Our target is a volume per atom of 17.71 Å³ for AgAu2 (Cmcm), with a tolerance of 0.01 Å³. The quantity to vary is the biaxial strain in the (001) plane. Calculations are done with PET-MAD-S 1.6 in UPET. Runs are possible only at the settings -1, -0.5, 0, +0.5 and +1 %.

A first calculation at 0 % yields 17.68 Å³. The value so far is too low. We know that stretching a crystal usually gives it more volume. This tells us which side to search. The next setting is +0.5 %, and it gives 17.72 Å³. This lies within the tolerance, so we are done.